### Finding the pressure at which Mg3GeO4 (Cm) reaches a target band gap

The question is at which pressure the band gap of Mg3GeO4 (Cm) reaches 2.331 eV, within 0.010 eV. This can be answered with calculations using rev-vdW-DF2 in Quantum ESPRESSO. Only the following settings can be run: 0, 3, 6 and 9 GPa.

Starting at 0 GPa, the calculation gives 2.093 eV. At an end of the range, the first value was too low. There is nothing further out to try, so the search steps inward to 6 GPa, where the value is 2.286 eV. The result moved toward the target but did not reach it. A run further along, at 9 GPa, gives 2.358 eV. No setting hits the target. The target of 2.331 eV lies between the results for 6 GPa and 9 GPa, which are neighbouring settings, but neither result is within tolerance. The closest is 9 GPa, with 2.358 eV. A straight line between the two results reaches the target at about 7.9 GPa.

The full list of runs, in the order they were carried out, is below.

| pressure (GPa) | band gap (eV) |
|---|---|
| 0 | 2.093 |
| 6 | 2.286 |
| 9 | 2.358 |